This search determines the share of Ga replaced by In that gives AlGaO3 (R3c) a density of 5.8 g/cm³ within 0.1 g/cm³. Each run is a MACE-MPA-0 calculation in MACE. The available settings are limited to 0, 25, 50, 75 and 100 %.

The first run, at 25 %, gives 5.4 g/cm³.

Too low so far. To find out which way to go, a second run is made at 0 %, with the result 5.2 g/cm³.

The last two runs define a straight line that meets the target at about 75 %. Running at the nearest available setting, 75 %, gives 5.8 g/cm³.

With this result the target of 5.8 g/cm³ is met within the tolerance, after three runs in total.

The table below lists all runs described above in the order they were performed.

| share replaced (%) | density (g/cm³) |
|---|---|
| 25 | 5.4 |
| 0 | 5.2 |
| 75 | 5.8 |